The task is to pick, from 12 crystals of space group P2/m that contain tungsten, the one whose maximum zone-centre phonon frequency without LO shift is 181 cm⁻¹ within 20 cm⁻¹. We work through the candidates one by one, using PET-MAD-S 1.6 in UPET.

Here is the mean atomic mass of each candidate, known before the search begins.

| candidate | mean atomic mass (u) |
|---|---|
| Ta2NbWS8 | 75 |
| Ta2NbWO8 | 64 |
| Ta2NbWSe8 | 106 |
| TaW3 | 183 |
| TaWMo2 | 139 |
| Nb3WO8 | 49 |
| WGe4PbO8 | 58 |
| TiRu2WO8 | 47 |
| ZrWMo2N4 | 65 |
| AlW7 | 164 |
| ReW3 | 184 |
| WMo7 | 107 |

When we look at earlier results for crystals of space group P2/m that contain tungsten, a higher mean atomic mass tends to go with a lower maximum zone-centre phonon frequency without LO shift. That gives us a sensible way to choose.

We start with Ta2NbWS8. The calculation gives 449 cm⁻¹. The result is above the target. Following the rule of thumb, we move to a higher mean atomic mass and choose TaWMo2 (139 u), which gives 217 cm⁻¹. From a linear estimate through the last two points, the target lay near a mean atomic mass of 149 u. The nearest candidate left was AlW7, with 164 u. Its result was 325 cm⁻¹. For AlW7 the value went the wrong way, which the rule of thumb did not predict. This shows the mean atomic mass is only part of the story, and the search continues. To bring the value down toward the target, we try ReW3, with a higher mean atomic mass of 184 u. The result is 194 cm⁻¹. We are now close enough to the target of 181 cm⁻¹, and this crystal is the one we wanted.